We search 8 crystals of space group P3m1 for a crystal with a minimum direct gap of 0.5 eV, accepting deviations up to 0.1 eV. Each candidate is calculated separately with vdW-DF-cx in VASP 6.6.1. The following table lists the formation energy of each candidate, as known from earlier calculations.

```
candidate   formation energy (eV/atom)
Mo2SeS3                         −0.961
AlGaTlP3                        −0.202
AlGaBP3                         −0.257
GaInN2                          −0.259
YGaN2                           −0.967
AlGa2InTe4                      −0.289
AlGaInP3                        −0.369
AlGa2InSe4                      −0.552
```

Earlier results for crystals of space group P3m1 show that those with a higher formation energy mostly have a smaller minimum direct gap, and this guides the choice of the next candidate.

1. The calculation for AlGa2InSe4, the first candidate, yields 0.9 eV.
2. Because the last result is too high, we move to AlGaTlP3, whose formation energy of −0.202 eV/atom is higher. The calculation yields 0.5 eV.

With this value inside the tolerance, the crystal sought has been found, and the search ends after two runs.